### Finding a target formation energy among crystals that contain lithium

Question: which of 10 crystals that contain lithium reaches a formation energy of -2.31 eV/atom, within 0.09 eV/atom? Candidates are taken one by one and calculated with PBEsol in VASP.

For each candidate, the volume per atom is already available from earlier work. The table lists them.

| candidate | structure | volume per atom (Å³) |
|---|---|---|
| Li3PO4 | I-42m | 9.6 |
| LiNbO3 | Pnma | 10.5 |
| LiFeNi3AgO8 | R3m | 9.9 |
| NaLi5Sb2 | P3m1 | 20.9 |
| Li2CuP | Heusler | 11.9 |
| Li5SbO | F-43m | 16.3 |
| Li2MnSiO4 | I-42m | 10.4 |
| NaLiLa2Sn4O12 | Pm | 12.8 |
| LiAg3O2 | Pn-3m | 14.1 |
| LiNi2Sn | Heusler | 13.0 |

For crystals that contain lithium, earlier results suggest that volume per atom and formation energy rise together: a larger volume per atom usually means a higher formation energy. This is how the candidates are chosen.

1. For Li3PO4, the first candidate, the result is -2.47 eV/atom.
2. Since the value lies below the target, we take Li2MnSiO4, whose volume per atom is larger at 10.4 Å³. Its result is -2.30 eV/atom.

Since this lies within the tolerance, the search ends with this crystal.